Search for the biaxial strain in the (001) plane at which Al3In3Co2Au2 (Pm) reaches a given strain normal to the plane

For Al3In3Co2Au2 (Pm), the biaxial strain in the (001) plane is varied until the strain normal to the plane comes to -2.4 % within 0.3 %. Runs use MACE with MACE-MPA-0. Only the settings -2.4, -1.2, +1.2 and +2.4 % are available for runs.

The search starts at -2.4 % with a result of 3.1 %. With the value too high, the search moves toward -1.2 % because a crystal that is stretched in a plane usually gets thinner across it. That run gives 1.4 %. Drawing a straight line through the last two runs puts the target at about +1.5 %. The run at +1.2 %, nearest to it, gives -1.2 %. From a straight line through the last two results, the target lies near +2.3 %. At +2.4 %, the closest available setting, the result is -2.3 %. With this result inside the tolerance, the search for -2.4 % is complete.

All runs from the steps above are collected here in the order of execution.

\begin{tabular}{lr}
\hline
strain (\%) & normal strain (\%) \\
\hline
-2.4 & 3.1 \\
-1.2 & 1.4 \\
1.2 & -1.2 \\
2.4 & -2.3 \\
\hline
\end{tabular}